Using VASP 6.6.1 with PW91, we calculate the band gap of one candidate at a time until one of the 10 crystals of space group R-3 comes within 0.100 eV of 2.465 eV. For each candidate, the volume per atom is known from previous calculations. We list these values first.

```
candidate  volume per atom (Å³)
C                          5.67
ZnWF6                     14.20
CoCu5Sn6                  18.90
CaPtF6                    16.15
CdPtF6                    14.95
SrSnB2O6                  12.31
Ge                        21.84
MnWF6                     16.40
MgSnO3                    11.67
Cu5AgSn6                  20.16
```

For crystals of space group R-3, earlier results give a useful rule: the volume per atom and the band gap mostly move in opposite directions, so a larger volume per atom points to a smaller band gap. We let this guide the search.

Our first calculation is for C, with a result of 3.470 eV. That is too high, so we turn to a crystal with a larger volume per atom: MgSnO3, with 11.67 Å³. It gives 2.600 eV. Fitting a straight line through the last two points, we aim for a volume per atom of about 12.60 Å³. That leads us to SrSnB2O6 (12.31 Å³), which gives 3.634 eV. With SrSnB2O6, the result moved away from the target although the volume per atom pointed the other way. We take this into account and go on. Since we are above the target, we move to a larger volume per atom. The candidate is CaPtF6 (16.15 Å³), and it gives 2.501 eV. This result agrees with 2.465 eV within the tolerance, and the search ends with this crystal after four runs.